The volume per atom of SrCu5 (P6/mmm) is to be brought to 16.42 Å³, within 0.08 Å³, by varying the share of Cu replaced by Zn. Each run is a PET-OMAD-S calculation in UPET 0.3.1. Only the settings 0, 40, 60, 80 and 100 % are available for runs.

The first run, at 60 %, gives 16.67 Å³.

Since the value is too high and the direction is not yet known, the next run is at 0 %. It gives 15.30 Å³.

A linear estimate from the last two runs gives about 49 %. The next run uses the nearest setting, 40 %, and gives 16.27 Å³.

Result: no setting qualifies. The neighbours 40 % and 60 % bracket 16.42 Å³ without reaching the tolerance. 40 % is nearer, with 16.27 Å³. On a straight line between them, 16.42 Å³ is reached at about 48 %.